Objective: find the pressure at which the maximum zone-centre phonon frequency without LO shift of AlRh (CsCl type) reaches 307.24 cm⁻¹, within 2.00 cm⁻¹. Method: r2SCAN calculations in VASP 6.6.1. The accessible settings are limited to 0, 3, 6 and 12 GPa.

The first run, at 0 GPa, gives 291.30 cm⁻¹. The extreme setting used first gave a value below the target, so the search continues on one side only, with 3 GPa. The result is 300.06 cm⁻¹.

The last two runs, joined by a straight line, give an estimate of about 5.5 GPa. The next run is at 6 GPa, the nearest setting available, and gives 308.44 cm⁻¹. The target of 307.24 cm⁻¹ is met within tolerance, and the search stops here.